**Biaxial strain in its plane required for a given ionisation energy of BN (single layer)**

Calculations with PBE in GPAW are used to find the biaxial strain in its plane that gives BN (single layer) an ionisation energy of 5.86 eV, with a tolerance of 0.01 eV. Runs are available at 0, +1, +2 and +3 % and at no intermediate or further settings.

The first run, at 0 %, gives 5.82 eV. The first run used a setting at one end of the available range, and the result was too low. Only settings on one side are therefore left, and +2 % was run next. It gave 5.90 eV. A straight line through the last two runs reaches the target at about +1.0 %. The nearest available setting is +1 %, which gives 5.86 eV. This is sufficiently close to the target of 5.86 eV, so the search ends after three runs.

All runs described above are summarised in the following table in chronological order.

```
strain (%)  ionisation energy (eV)
0                             5.82
2                             5.90
1                             5.86
```